Candidates among crystals of space group P3m1 for a required formation energy

The task is to find, among 12 crystals of space group P3m1, one whose formation energy equals -0.71 eV/atom within 0.03 eV/atom. Each candidate is calculated in turn with GPAW 26.7.0 at the PBE+D3(BJ) level.

The volume per atom of each candidate is known from earlier calculations and is listed in the following table.

<table>
<tr><th>candidate</th><th>volume per atom (Å³)</th></tr>
<tr><td>TaBiI</td><td>26.519</td></tr>
<tr><td>GaInSb2</td><td>31.654</td></tr>
<tr><td>Re4Te3Se2S3</td><td>19.709</td></tr>
<tr><td>TaAsI</td><td>23.384</td></tr>
<tr><td>Al8Te2Se3S3</td><td>24.672</td></tr>
<tr><td>WSnTeS3</td><td>21.027</td></tr>
<tr><td>Ga8Te2Se3S3</td><td>24.759</td></tr>
<tr><td>In8Te2Se3S3</td><td>29.134</td></tr>
<tr><td>Nb2Mo2Se5S3</td><td>19.471</td></tr>
<tr><td>ReMo3Se4S4</td><td>18.243</td></tr>
<tr><td>NbTeSe</td><td>22.786</td></tr>
<tr><td>ZnHgAsI</td><td>29.302</td></tr>
</table>

For crystals of space group P3m1, a higher formation energy has mostly been found together with a larger volume per atom in earlier results, and candidates are chosen on this basis.

The first crystal calculated is ZnHgAsI, with a formation energy of -0.24 eV/atom. Too high a value calls for a smaller volume per atom, and NbTeSe, with 22.786 Å³, is calculated next, yielding -0.64 eV/atom. A straight line through the last two results puts the target at a volume per atom of about 21.646 Å³. Of the candidates left, WSnTeS3 comes nearest, at 21.027 Å³. It gives -0.34 eV/atom. Contrary to the rule of thumb, the result for WSnTeS3 moved away from the target. The volume per atom is therefore not a sufficient guide, and the search is continued. Since the result is too high, a smaller volume per atom is required. The candidate ReMo3Se4S4 (18.243 Å³) gives -0.70 eV/atom. The crystal sought is ReMo3Se4S4, with a value of -0.70 eV/atom.